Locating a specified degree of spin polarisation near the Fermi level among crystals that contain carbon

For 8 crystals that contain carbon, the degree of spin polarisation near the Fermi level is calculated with WC in GPAW, candidate by candidate, until one reaches 49.72 % within 2.00 %. Before these calculations, all structures had been relaxed with PBEsol. For all candidates, the mean atomic mass is known beforehand:

```
candidate    structure  mean atomic mass (u)
Ta2CrC3          P-3m1                 74.99
NbCrSiC            R3m                 46.25
Mn3In2Re3C2       P4mm                 97.71
Mn3In2Re3C2       Pmmm                 97.71
Mn3In2Re3C2      P-4m2                 97.71
Mn6GaSnC2       P4/mmm                 54.21
Mn6InSnC2       P4/mmm                 58.72
Co4BC             I422                 43.09
```

The choice of candidate follows a trend from earlier results for crystals that contain carbon: where the mean atomic mass is higher, the degree of spin polarisation near the Fermi level is mostly lower. Calculation of Ta2CrC3 comes first and gives 19.65 %. With the value too low, Co4BC follows, with a lower mean atomic mass of 43.09 u. It yields 50.62 %. That is within the tolerance, which ends the search with this crystal.